**Target mean nearest-neighbour distance of BaZrO3 (cubic perovskite): scan over biaxial strain in the (111) plane**

The question was at which biaxial strain in the (111) plane the mean nearest-neighbour distance of BaZrO3 (cubic perovskite) would come to 2.293 Å, with a tolerance of 0.001 Å. Calculations with PBE in VASP were used to answer it. Runs were limited to -1, 0, +1 and +2 %, and the answer was sought among these settings only.

We started at -1 %, which gave 2.280 Å.
The next setting followed from physics: stretching a crystal usually moves its atoms apart. As the value was too low, we ran 0 %, which gave 2.293 Å.
With this result inside the tolerance, the search was complete after two runs.